Here the goal is a mean nearest-neighbour distance of 2.1161 Å for Ba2TaAlO6 (P4/mmm), to within 0.0006 Å, by adjusting the shear strain between [100] and [001]. I did the calculations with PBEsol in SIESTA 5.4.2. Keep in mind that I can only compute at 0, +1.8, +3.6 and +5.4 %.

I started at +3.6 % and got 2.1202 Å. That is too high, and one run doesn't tell me which way to go, so I made a second run at +1.8 %. It gives 2.1244 Å. Fitting a straight line to the last two points puts the target near +5.4 %, so I ran the closest available setting, +5.4 %, and got 2.1160 Å. That falls inside the tolerance, and the search took three runs in total.